The question here is which of 11 crystals that contain oxygen has a density of 3.7 g/cm³, to within 0.1 g/cm³. We calculate the density for one candidate at a time with PBE in the unnamed code.

For every candidate, the mean atomic mass is known in advance and is listed below.

| candidate | mean atomic mass (u) |
|---|---|
| NaCa2Sb3O10 (P4/mmm) | 39.3 |
| NaAuO2 (C2/m) | 63.0 |
| AlBiO3 (R3m) | 56.8 |
| BaSnSeO2 (P4/mmm) | 73.4 |
| HfV3O8 (Pm) | 38.3 |
| HgGeSnO (R3m) | 102.0 |
| TaAlSn2O6 (P4/mmm) | 54.1 |
| AlHO2 (Pmn2_1) | 15.0 |
| SrCa2Pd3O6 (Cmmm) | 48.6 |
| Mg2HgGeO4 (R3m) | 48.2 |
| Ba2SbPO6 (Fm-3m) | 52.3 |

Previous results for crystals that contain oxygen point to a trend: a higher mean atomic mass mostly comes with a higher density. The search follows this trend. The first candidate is NaCa2Sb3O10, and its density comes out as 4.5 g/cm³. Since the value is too high, a crystal with a lower mean atomic mass comes next. That is HfV3O8, at 38.3 u, and it yields 3.8 g/cm³. The result meets the target of 3.7 g/cm³, so this is the crystal we wanted.